**Al2GaN3 (P3m1): the density as a function of the biaxial strain in the (0001) plane**

The aim is to find the biaxial strain in the (0001) plane at which Al2GaN3 (P3m1) has a density of 4.032 g/cm³, to within 0.010 g/cm³. Each run uses PBE in VASP. Results can be obtained at 0, +1, +2 and +3 %, but not at intermediate settings.

Starting at 0 %, the calculation returns 4.162 g/cm³. The value so far is too high. Since stretching a crystal usually lowers its density, the next setting is +2 %. It gives 4.029 g/cm³.

The target was 4.032 g/cm³. This result is within the tolerance, so no further run is needed. Interpolation between the runs gives about +1.95 % for a value of exactly 4.032 g/cm³.